**A crystal with a chosen density among crystals of four elements**

Candidates from a set of 11 crystals of four elements are calculated one at a time with PBEsol in CP2K 2026.2, until one shows a density of 6.8 g/cm³ within 0.2 g/cm³.

The following table gives the mean atomic mass of each candidate, available before the search.

```
candidate           mean atomic mass (u)
InCuAg4Sn2 (Pm)                   105.91
ZrHf2Pb3O9 (Cm)                    80.92
VPbSbN (P3m1)                      98.48
Ti2TaVSi8 (C222)                   46.03
Li6WSiS8 (P-42m)                   31.88
NbVMo2Se8 (P2/m)                   80.63
Ti4TaNbRu6 (Amm2)                  89.31
ZrHfSi2Ge2 (C2)                    78.52
Al2In2SbP3 (Amm2)                  62.29
SrTi2PbO6 (P4/mmm)                 48.65
ZrHf2NbO8 (Pmm2)                   55.76
```

Earlier results for crystals of four elements show that those with a higher mean atomic mass mostly have a higher density, and this trend guides the choice among the candidates. Starting with Ti2TaVSi8, we find a density of 5.6 g/cm³. This is too low, so we turn to a crystal with a higher mean atomic mass: ZrHf2NbO8, with 55.76 u, gives 8.6 g/cm³. A linear estimate from the last two points suggests a mean atomic mass near 49.92 u. The closest remaining candidate is SrTi2PbO6, at 48.65 u, giving 6.7 g/cm³. This crystal is the one sought, and the search ends.